Which pressure brings the minimum direct gap of CaCO3 (R-3c) to 5.991 eV, within 0.005 eV? Calculations with r2SCAN, carried out in GPAW 26.7.0, settle this. Only the settings 0, 5, 10 and 20 GPa can be computed.

The first run, at 5 GPa, gives 5.935 eV.

With the value below the target, a probe at 10 GPa follows. It returns 5.966 eV.

The target is still ahead. The next setting, 20 GPa, gives 5.990 eV.

This meets the target of 5.991 eV within the tolerance. The search stops after three runs.